# A crystal with a chosen volume per atom among crystals of space group P6/mmm

This entry searches 12 crystals of space group P6/mmm for a volume per atom of 27.48 Å³ within 0.70 Å³, calculating one candidate at a time by PBEsol in GPAW.

For every candidate I already have the mean atomic mass, as the following table shows.

| candidate | mean atomic mass (u) |
|---|---|
| FeSn | 87.28 |
| Na2Tl | 83.45 |
| LaOs3Si2 | 127.63 |
| FeGe | 64.24 |
| ZrPt6Si6 | 110.02 |
| RhPb | 155.06 |
| Mg2MoB6 | 23.27 |
| CaGe2 | 61.78 |
| ScB2 | 22.19 |
| FeSi | 41.97 |
| Li2Zn | 26.42 |
| ZnBi2 | 161.11 |

The choice is guided by a trend seen earlier for crystals of space group P6/mmm. Where the mean atomic mass is higher, the volume per atom is mostly larger as well.

FeGe comes first and gives 13.91 Å³. Too low. I therefore pick ZnBi2, whose mean atomic mass is higher at 161.11 u, and obtain 27.51 Å³. This is the crystal I was looking for.